Finding the pressure that gives KYSn2O6 (Amm2) a wanted lattice parameter b

For KYSn2O6 (Amm2), we look for the pressure that brings the lattice parameter b to 5.5557 Å, within 0.0040 Å. Each setting is calculated with LDA, using CP2K. The calculations are limited to 0, 2.5, 5 and 7.5 GPa, and no other settings are possible.

A first calculation at 7.5 GPa gives 5.5042 Å.

Current value: too low. Because pressure usually shortens the lattice parameters, the search moves toward 5 GPa. Result: 5.5296 Å.

From the last two results, a straight line meets the target at roughly 2.4 GPa. The run at 2.5 GPa, the closest available, gives 5.5571 Å.

The result falls within the tolerance. No further runs are needed.